# The lattice parameter b of Cd2Ge2As3P (C2) as a function of share of As replaced by Bi

I now ask what share of As replaced by Bi brings the lattice parameter b of Cd2Ge2As3P (C2) to 5.923 Å, allowing a tolerance of 0.030 Å. To find out, I carried out a series of PBEsol calculations in VASP. The available data are limited to the settings 0, 33.3, 66.7 and 100 %.

I started the search at 33.3 %, where the value comes out as 6.013 Å. As the value is too high and its dependence on the setting is not yet known, I made a second run at 100 %. It gives 6.441 Å.

Since the last change took the value further from the target, I went to the opposite side, to 0 %, where the result is 5.912 Å. This meets the target of 5.923 Å within the tolerance, which concludes the search.

The table below lists all the runs described above, in the order in which I made them.

| share replaced (%) | b (Å) |
|---|---|
| 33.3 | 6.013 |
| 100 | 6.441 |
| 0 | 5.912 |